### Finding the thickness of a film with (110) faces that gives GaAs (zinc blende) the wanted band gap

For GaAs (zinc blende), we want the thickness of a film with (110) faces at which its band gap equals 1.4 eV within 0.1 eV. Runs with optB88-vdW in CP2K 2026.2 settle this. We took the crystal structures as relaxed beforehand with PBE. Only the settings 4.1, 10.2, 16.3 and 22.4 Å were available for the calculations.

We start at 22.4 Å, which gives 0.4 eV. With the first run at an extreme setting and its value too low, every remaining setting lies on one side of it. Of these, we take 16.3 Å next, and it gives 0.6 eV. The step helped but fell short, so we push on to 4.1 Å. The result is 1.4 eV. With this result inside the tolerance, we can stop the search.